**Band gap among crystals that contain oxygen**

Out of 10 crystals that contain oxygen, which one has a band gap of 3.43 eV (within 0.20 eV)? To find out, we calculated the band gap for the candidates one after the other, using SOGGA in VASP 6.6.1. The table below lists the formation energy of each candidate, taken from earlier calculations.

```
candidate  structure  formation energy (eV/atom)
Hf2SiGeO8      I-4m2                      -2.967
MgCdO2        P4/nmm                      -1.804
Hf3SiO8         Immm                      -3.269
TeO3            R-3c                      -0.945
MgBi2O6      P-42_1m                      -1.220
LaLuO3         P-6m2                      -3.241
BaW2O6         P-31m                      -2.243
BaTiO3          P4mm                      -3.206
YAlO3           R-3c                      -3.372
Ba2ScBiO6        R-3                      -2.514
```

Earlier results for crystals that contain oxygen show that those with a higher formation energy mostly have a smaller band gap. We used this to guide which candidate to try.

First we calculated MgBi2O6: 0.00 eV.

The result is too low. Hf2SiGeO8, with a formation energy of -2.967 eV/atom, is a candidate with a lower formation energy, and it gives 4.85 eV.

Drawing a straight line through the two latest results, we expect the target near a formation energy of -2.456 eV/atom. The closest remaining candidate is Ba2ScBiO6 at -2.514 eV/atom, which gives 1.96 eV.

We made three runs in total and did not find the crystal we were after. From what we have seen so far, and following the rule that guided the search, its formation energy should be somewhere between -2.967 eV/atom and -2.514 eV/atom. Unfortunately, no candidate we have not tried yet lies between those two values. The best we managed was 4.85 eV, for Hf2SiGeO8.